This workflow searches 16 crystals of three elements for a band gap of 0.80 eV, accepting results within 0.10 eV. Each candidate is calculated in turn with r2SCAN in GPAW. The crystal structures were relaxed beforehand with PBE.

Below, the candidates are listed together with their mean atomic mass, which is known beforehand.

| candidate | structure | mean atomic mass (u) |
|---|---|---|
| Pb2SeS | R-3m | 131.36 |
| BaSrH4 | P4/mmm | 38.16 |
| MgNi2Sn | Heusler | 65.10 |
| LaMgHg2 | Heusler | 141.10 |
| SnSiO4 | F-43m | 35.13 |
| ZnAuGe2 | Pmn2_1 | 101.90 |
| K2NiAs2 | Cmcm | 57.35 |
| Mn2TeSe | P-6m2 | 79.11 |
| ZrPdSi2 | P4/mmm | 63.45 |
| Zn2RhRu | Heusler | 83.69 |
| GaInS3 | Cm | 56.14 |
| Ga2CoCu | Pmn2_1 | 65.48 |
| ZrSO | half-Heusler | 46.43 |
| FeCo2Ge | Heusler | 61.59 |
| ScGaN2 | Cm | 35.67 |
| TiNiSi | half-Heusler | 44.88 |

In earlier results for crystals of three elements, crystals whose mean atomic mass is higher mostly have a band gap that is smaller. This trend steers the search.

1. The search starts with ScGaN2. Its band gap comes out at 2.63 eV.
2. As the value exceeds the target, a crystal with a higher mean atomic mass is chosen next. This is Zn2RhRu, at 83.69 u, and the result is 0.00 eV.
3. Linear estimate for the mean atomic mass at the target: about 69.08 u. Nearest remaining candidate: Ga2CoCu, at 65.48 u, giving 0.00 eV.
4. The result lies below the target. We therefore move to a lower mean atomic mass and try BaSrH4 (38.16 u), which gives 1.03 eV.
5. Drawing a straight line through the two most recent results points to a mean atomic mass near 44.26 u. We therefore try TiNiSi (44.88 u) and obtain 0.87 eV.

With this result inside the tolerance, the crystal sought has been found.